**Screening crystals that contain oxygen by maximum atomic spin moment**

Which of 13 crystals that contain oxygen has a maximum atomic spin moment of 4.64 μB, within 0.10 μB? The maximum atomic spin moment is calculated for one candidate at a time, with PBE in CP2K 2026.2. The structures were relaxed beforehand with PBEsol, a different method.

Below is the density of states near the Fermi level of each candidate, taken from earlier calculations.

| candidate | structure | DOS within 0.2 eV of the Fermi level (states/eV per atom) |
|---|---|---|
| Sr2TiRuO6 | P4/mmm | 0.362 |
| Sr2MnFeO6 | P4/mmm | 0.150 |
| La2ZrNiO6 | P4/mmm | 0.181 |
| La2AlRuO6 | R-3 | 0.444 |
| Sc2NiBiO6 | R3 | 0.397 |
| Ba2TiRuO6 | Pmm2 | 0.400 |
| VO2 | P4_2/mnm | 0.461 |
| MoO2 | rutile | 1.152 |
| MoO2 | P4_2/mnm | 1.158 |
| TiSbO3 | P4mm | 0.296 |
| Sr2HfRuO6 | C2/m | 0.262 |
| MnZnCd2O4 | P3m1 | 0.085 |
| La2NiO4 | I4/mmm | 0.359 |

Earlier results for crystals that contain oxygen show a trend. Those with a higher density of states near the Fermi level mostly have a smaller maximum atomic spin moment. This guides the choice. We start with La2ZrNiO6. The result is 0.95 μB. Too low. We move to a lower density of states near the Fermi level and pick MnZnCd2O4 (0.085 states/eV per atom). The result is 4.63 μB. It meets the tolerance. This crystal is the answer, found after two runs.